For 11 crystals that contain magnesium, the band gap is calculated successively with r2SCANh in VASP 6.6.1 until one is found with a value of 2.629 eV, within 0.100 eV. Prior to these calculations, the structures were relaxed with r2SCAN.

The table below gives the mean atomic mass, known in advance, for every candidate.

| candidate | mean atomic mass (u) |
|---|---|
| MgCdHg2Te4 (Pmm2) | 131 |
| MgCdTe2 (P-4m2) | 98 |
| MgCdO2 (Pmmn) | 42 |
| MgZn2CdTe4 (Pmm2) | 97 |
| MgCdSe2 (P-4m2) | 74 |
| MgCdS2 (P-4m2) | 50 |
| MgZrTiO5 (Amm2) | 30 |
| MgHfTiO5 (Amm2) | 41 |
| Mg3Bi2 (P-3m1) | 98 |
| Mg2HfTiO6 (Fm-3m) | 37 |
| MgSiAsP (I2_12_12_1) | 40 |

Among crystals that contain magnesium, previous calculations indicate that a higher mean atomic mass generally accompanies a smaller band gap. The search is directed accordingly.

The first candidate is MgCdO2, and its band gap comes out at 2.409 eV. Since the value falls short of the target, the search turns to a crystal with a lower mean atomic mass, namely Mg2HfTiO6 (37 u). The result is 2.659 eV. With this value the search is complete, as this crystal meets the requirement.